### Exercise: tuning the film height of ZrTiTe4 (single layer) through the biaxial strain in its plane

Our target is a film height of 3.547 Å for ZrTiTe4 (single layer), with a tolerance of 0.010 Å. The quantity to vary is the biaxial strain in its plane. Calculations are done with PBEsol in VASP 6.6.1. The calculations are limited to the settings -1.2, 0, +1.2 and +2.4 %.

We begin at 0 %. The result is 3.614 Å.

We are above the target. To find the direction, we make a second run at +1.2 %. It yields 3.570 Å.

The last step went the right way, but not far enough. We continue to +2.4 %. This gives 3.516 Å.

The results for +1.2 % and +2.4 % lie on either side of 3.547 Å. These two settings are neighbours. Neither is within the tolerance. We therefore keep +1.2 %, whose result is 3.570 Å. The target would be reached at about +1.7 % on a straight line between them.

All runs from this exercise are collected in the following table. The order is the order of calculation.

```
strain (%)  height (Å)
0                3.614
1.2              3.570
2.4              3.516
```